For a set of 12 crystals of four elements, a candidate with a band gap of 1.01 eV, within 0.20 eV, was sought. The calculations were performed with VASP 6.6.1 and SCAN, one candidate at a time. The atomic positions and cell parameters had been optimized with r2SCAN before these calculations were performed.

The table below summarizes the mean atomic mass of the candidates, which was known prior to the search.

| candidate | structure | mean atomic mass (u) |
|---|---|---|
| Zr2HfSiO8 | Cm | 43 |
| SiGeSn2O8 | Cmm2 | 39 |
| Pd4Bi4Te3Se | R3 | 144 |
| AlGaInN3 | I4mm | 42 |
| Lu2TaNbO8 | P2 | 63 |
| In3BiTe4Se2 | Imm2 | 122 |
| K2TiAg2Te4 | P4_2/mcm | 95 |
| MnCoPdPt | Pmmm | 104 |
| SrAlSiH | P3m1 | 36 |
| ZrSiGeO6 | P2 | 32 |
| NaVAgF6 | F-43m | 33 |
| HfTi2IrSi4 | Pm | 72 |

Among crystals of four elements, a higher mean atomic mass has been found in earlier results to go mostly with a smaller band gap, and the selection was guided accordingly.

The search was started with MnCoPdPt, giving 0.00 eV. This result is too low, so a crystal with a lower mean atomic mass was chosen next: K2TiAg2Te4, whose mean atomic mass is 95 u. It gave 0.97 eV. Since this result lies within the tolerance, the search was concluded with this crystal.